Adjusting biaxial strain in the (0001) plane to reach a set maximum zone-centre phonon frequency without LO shift for GeTe (R3m)

For GeTe (R3m), the biaxial strain in the (0001) plane giving a maximum zone-centre phonon frequency without LO shift of 102.6 cm⁻¹ within 1.0 cm⁻¹ is sought by calculation (PBEsol, VASP 6.6.1). Runs can be set up at -1.5, 0, +1.5 and +3 %. Intermediate settings are not possible.

At -1.5 % the first run gives 128.0 cm⁻¹. The starting setting was the end of the available range, and its value was too high. The search can move in one direction only. Next: 0 %, giving 119.1 cm⁻¹. The last two runs, joined by a straight line, put the target near +2.8 %. At +3 %, the nearest setting, the result is 102.2 cm⁻¹. That meets the target 102.6 cm⁻¹ within tolerance. Search stopped after three runs.